Target mean nearest-neighbour distance of LiInO (P4/mmm) and the corresponding biaxial strain in the (001) plane

The task is to find the biaxial strain in the (001) plane at which the mean nearest-neighbour distance of LiInO (P4/mmm) reaches 2.161 Å, to within 0.001 Å. Calculations with PBEsol in VASP 6.6.1 are used to answer it. Only the settings 0, +0.5, +1 and +1.5 % are available for calculation.

The first run, at +0.5 %, gives 2.155 Å.

The value so far is too low. Since stretching a crystal usually moves its atoms apart, the next setting is +1.5 %, on the side this indicates. It gives 2.167 Å.

A straight line through the last two runs suggests +1.00 %. The nearest setting that can be used is +1 %, giving 2.161 Å.

The result is within tolerance of the target of 2.161 Å, and the search closes here.

A complete record of the runs, in order of execution, is given in the table below.

| strain (%) | mean nearest-neighbour distance (Å) |
|---|---|
| 0.5 | 2.155 |
| 1.5 | 2.167 |
| 1 | 2.161 |